A band gap of 5.090 eV, within 0.200 eV, is the target of this search among 15 crystals of space group C2. For each candidate, the band gap is obtained from a separate PBE calculation in Quantum ESPRESSO 7.5.

The following table lists the mean nearest-neighbour distance of every candidate, as known from earlier calculations.

| candidate | mean nearest-neighbour distance (Å) |
|---|---|
| Li2TaNbO6 | 1.98 |
| In3Ag7 | 2.95 |
| Zr2Si3Ge | 2.69 |
| Cs2BiSbO4 | 2.29 |
| Ge2SnO6 | 1.79 |
| TiNbSi2Ge2 | 2.60 |
| Si3CO8 | 1.53 |
| GeSnO4 | 1.85 |
| Au4Br2N3Cl | 2.17 |
| CsRbTl2Bi4O8 | 2.29 |
| SiGe2SnO8 | 1.73 |
| YScSi2O7 | 1.74 |
| HfSi2O6 | 1.66 |
| Hf3GeO8 | 1.86 |
| HfSiGe2O8 | 1.72 |

Candidates are selected using a trend found in earlier results for crystals of space group C2: those with a larger mean nearest-neighbour distance mostly have a smaller band gap.

A first calculation is made for TiNbSi2Ge2, yielding 0.000 eV.

A smaller mean nearest-neighbour distance is sought in the next candidate because the last result lies below the target. This leads to Si3CO8, with 1.53 Å, which gives 5.848 eV.

Drawing a straight line through the last two points, the target should sit near a mean nearest-neighbour distance of 1.67 Å. HfSi2O6 is nearest among those left, with 1.66 Å, and comes out at 5.101 eV.

The search is complete after three runs: HfSi2O6 gives 5.101 eV, which meets the target of 5.090 eV.